Which of 12 point defects in crystals that contain selenium has a change in volume per atom of -1.380 %, to within 0.100 %? We calculate the change in volume per atom with PBE+D3(BJ) in GPAW, one candidate at a time. The distance to the site's neighbours of each candidate is known from earlier calculations and is listed below.

| candidate | crystal structure | defect | mean distance to neighbours (Å) |
|---|---|---|---|
| VMoSe2S2 | P3m1 | P-doped, cell of 24 atoms | 2.41 |
| Hf3TeSe3S2 | P3m1 | Sb-doped, cell of 36 atoms | 2.88 |
| ZrHfSe2S2 | P3m1 | Cl-doped, cell of 24 atoms | 2.67 |
| Ga2In2Se3S | P3m1 | Br-doped, cell of 32 atoms | 2.78 |
| Ta2Mo2SeS7 | P3m1 | P-doped, cell of 36 atoms | 2.44 |
| WMoTeSe3 | P3m1 | P-doped, cell of 36 atoms | 2.42 |
| GaInSeS | P3m1 | Cl-doped, cell of 32 atoms | 2.72 |
| HfPtTeSe3 | P3m1 | 16.7% P, −1% biaxial strain in the (0001) plane | 2.40 |
| Ta3NbSe8 | P-6m2 | 12.5% I | 2.81 |
| NbTeSe | P3m1 | 25% Sb | 2.90 |
| Sb2TeSe2 | R3m | 25% Bi, +2% biaxial strain in the (0001) plane | 3.02 |
| GaIn3Se3S | P3m1 | Sb-doped, cell of 32 atoms | 2.61 |

For point defects in crystals that contain selenium, previous results suggest that the change in volume per atom is mostly larger where the distance to the site's neighbours is larger. The choice is guided by this.

The search begins with Sb2TeSe2 with 25% Bi, which gives -0.636 %. Too high. The next candidate, NbTeSe with 25% Sb, has a smaller distance to the site's neighbours (2.90 Å) and gives 0.202 %. The result for NbTeSe with 25% Sb runs against the guide and away from the target, which shows that the distance to the site's neighbours alone does not settle the matter. The search continues. To bring the value down, we pick Cl-doped ZrHfSe2S2, whose distance to the site's neighbours of 2.67 Å is smaller. This yields -0.062 %. The result lies above the target. We therefore move to P-doped Ta2Mo2SeS7, with a smaller distance to the site's neighbours of 2.44 Å, and obtain 0.019 %. Contrary to the rule of thumb, P-doped Ta2Mo2SeS7 takes us further from the target. The distance to the site's neighbours is clearly not the only factor, and the search goes on. To bring the value down, we pick HfPtTeSe3 with 16.7% P, whose distance to the site's neighbours of 2.40 Å is smaller. This yields -1.347 %. The search is therefore over: this crystal meets the requirement.